Which of 12 crystals of space group R3m that contain sulfur has an effective hole mass of 0.444 mₑ, within 0.010 mₑ? We calculated the effective hole mass with PBEsol in Quantum ESPRESSO 7.5, one candidate at a time. The following table gives the minimum direct gap of the candidates, taken from earlier calculations.

```
candidate   minimum direct gap (eV)
MgZn4S5                        2.17
Zn4PbSeS4                      1.24
CaMgSO                         2.12
BeHgS2                         0.78
Zn3Be2SeS4                     2.70
SrMgSO                         2.24
Mg2Zn5Te6S                     0.71
BeCdSeS                        1.83
Zn4CdSe2S3                     1.19
Mg2Zn2CdS5                     1.69
BaMgSO                         2.52
Zn2Cd2SeS3                     0.43
```

The choice of candidates was guided by earlier results for crystals of space group R3m that contain sulfur, in which a larger minimum direct gap mostly goes with a larger effective hole mass.

We began with SrMgSO, for which the effective hole mass is 0.616 mₑ. With the value above the target, the search moved to Zn4CdSe2S3, a crystal with a smaller minimum direct gap (1.19 eV), which gives 0.324 mₑ. Fitting a straight line to the last two points, the target corresponds to a minimum direct gap near 1.62 eV. Mg2Zn2CdS5, at 1.69 eV, is the nearest candidate left and yields 0.555 mₑ. A straight line through the two most recent results meets the target at a minimum direct gap near 1.45 eV. The nearest remaining candidate, Zn4PbSeS4 with 1.24 eV, gives 0.448 mₑ. With 0.448 mₑ, Zn4PbSeS4 meets the target of 0.444 mₑ after four runs.